## The effective hole mass of sheets that contain bismuth: selecting a candidate with a desired value

To find a crystal with an effective hole mass of 3.764 mₑ, within 0.100 mₑ, among 10 sheets that contain bismuth, the candidates are calculated successively with PBEsol in VASP. Earlier calculations provide the band gap for every candidate, as given in the following table.

| candidate | band gap (eV) |
|---|---|
| YTa2BiS4O4 | 1.7 |
| Sc5BiTe7Se2 | 0.5 |
| KBiCl4 | 2.7 |
| CdBiClO2 | 3.2 |
| AgBiAs2Se6 | 0.7 |
| AgBiSb2Se6 | 0.5 |
| AgBiP2Se6 | 1.4 |
| PbBi2Te4 | 1.0 |
| SnBi2Te4 | 0.7 |
| Ta2BiPS4O4 | 2.3 |

Earlier results for sheets that contain bismuth show that those with a larger band gap mostly have a larger effective hole mass, and this guides the choice of candidates. AgBiP2Se6 is calculated first and gives 0.880 mₑ. The result lies below the target. A candidate with a larger band gap is therefore selected, namely CdBiClO2, at 3.2 eV, and its calculation yields 3.810 mₑ. This identifies the crystal sought, and the search concludes after two runs.